The task is to find a maximum gap near the Fermi level of 0.5 eV, within 0.1 eV, among 12 boron-doped crystals. Candidates are calculated one at a time using r2SCAN+rVV10 in the unnamed code. For each candidate, the distance to the site's neighbours is known from earlier calculations and is shown below.

```
candidate  crystal structure                     defect  mean distance to neighbours (Å)
InGaZnO4                 R3m  B-doped, cell of 28 atoms                            1.526
ZnSe                wurtzite  B-doped, cell of 36 atoms                            2.153
ZnS                 wurtzite  B-doped, cell of 36 atoms                            2.000
GaSb             zinc blende  B-doped, cell of 32 atoms                            2.345
LiTaO3                   R3c  B-doped, cell of 40 atoms                            2.149
Y2CN2O2             P6_3/mmc  B-doped, cell of 42 atoms                            1.329
BaO2                  I4/mmm  B-doped, cell of 24 atoms                            1.293
GaN              zinc blende  B-doped, cell of 32 atoms                            1.651
Y2Si2O7                 C2/m  B-doped, cell of 33 atoms                            1.486
InSe                P6_3/mmc  B-doped, cell of 32 atoms                            2.272
Si2Ge                   P3m1  B-doped, cell of 54 atoms                            2.087
GaP              zinc blende  B-doped, cell of 54 atoms                            2.079
```

For boron-doped crystals, earlier results link a larger distance to the site's neighbours to a smaller maximum gap near the Fermi level in most cases. Candidates are picked with this in mind. The calculation for B-doped ZnSe, the first candidate, yields a maximum gap near the Fermi level of 1.8 eV. Since the value is above the target, we turn to B-doped GaSb, with a larger distance to the site's neighbours of 2.345 Å. It returns 0.5 eV. That meets the target of 0.5 eV within the tolerance. The search ends here, after two runs.